Calculations with LDA in SIESTA 5.4.2, made for one candidate at a time, are used to identify which of 14 crystals of space group P-3m1 has a density of 10.012 g/cm³, within 0.200 g/cm³. The mean atomic mass is already known for every candidate and is listed below.

<table>
<tr><th>candidate</th><th>mean atomic mass (u)</th></tr>
<tr><td>Sc4GeTe7</td><td>95.5</td></tr>
<tr><td>CuAu5Sn6</td><td>146.7</td></tr>
<tr><td>Ba3SrTa2O9</td><td>67.0</td></tr>
<tr><td>HfSn3Se8</td><td>97.2</td></tr>
<tr><td>ZrTi2N3</td><td>38.2</td></tr>
<tr><td>In2Ge2O5</td><td>50.5</td></tr>
<tr><td>Pt2TeSe3</td><td>125.8</td></tr>
<tr><td>PdWTe4</td><td>133.4</td></tr>
<tr><td>PtSnS4</td><td>73.7</td></tr>
<tr><td>CaMg2Bi2</td><td>101.3</td></tr>
<tr><td>Ti3Al2Mo3C4</td><td>44.5</td></tr>
<tr><td>GaIn2As3</td><td>87.4</td></tr>
<tr><td>Ti3AgSe6</td><td>72.5</td></tr>
<tr><td>Sc2Ge2O5</td><td>35.0</td></tr>
</table>

Earlier results for crystals of space group P-3m1 show that those with a higher mean atomic mass mostly have a higher density, and this guides the choice.

The search starts with GaIn2As3, whose density is found to be 6.838 g/cm³. Too low a result leads to CuAu5Sn6, a candidate with a higher mean atomic mass (146.7 u). The calculation gives 11.492 g/cm³. According to a linear estimate from the last two results, the target corresponds to a mean atomic mass of about 127.8 u. The nearest remaining candidate is Pt2TeSe3, at 125.8 u, which yields 9.971 g/cm³. The target is met by Pt2TeSe3, which gives 9.971 g/cm³. In total, three runs were needed.